Which biaxial strain in its plane gives InI (single layer) the wanted ionisation energy

Here is how I found the biaxial strain in its plane at which InI (single layer) has an ionisation energy of 4.843 eV, to within 0.010 eV. All runs were done with PBEsol in SIESTA. The settings open to us are -1.6, -0.8, 0, +0.8 and +1.6 %, and no other values can be run.

I started at +0.8 % and got 4.781 eV. This was below the target, but with only one run I could not tell which direction to take, so I tried −0.8 % next and got 4.676 eV. A straight line through the last two runs reaches the target at about +1.74 %, and the nearest setting available is +1.6 %, which gave 4.841 eV. Since this lies within the tolerance, the search was complete after three runs.